# Finding a crystal of the right longitudinal speed of sound among crystals with the zinc-blende structure

The task is to find which of 11 crystals with the zinc-blende structure has a longitudinal speed of sound of 4.34 km/s, within 0.10 km/s. The longitudinal speed of sound is calculated for one candidate at a time, with PW91 in GPAW. Earlier calculations provide the volume per atom for each of the candidates, which we collect in the table below.

```
candidate,volume per atom (Å³)
GaP,21.23
ZnO,12.22
AlSb,29.94
InN,15.95
InSb,35.98
AlAs,23.50
GaAs,23.90
HgO,18.58
BAs,13.95
CdO,16.75
InAs,29.41
```

Since earlier results for crystals with the zinc-blende structure show that a larger volume per atom mostly comes with a lower longitudinal speed of sound, we choose the next candidate with this in mind.

1. We start with HgO and obtain a longitudinal speed of sound of 3.05 km/s.
2. That is too low, so the next candidate should have a smaller volume per atom: BAs, with 13.95 Å³, which gives 7.67 km/s.
3. A linear estimate based on the last two results gives a volume per atom of about 17.29 Å³, and CdO, with 16.75 Å³, is closest among the remaining candidates. Its result is 4.34 km/s.

This is the crystal we were looking for, so the search ends here after three runs.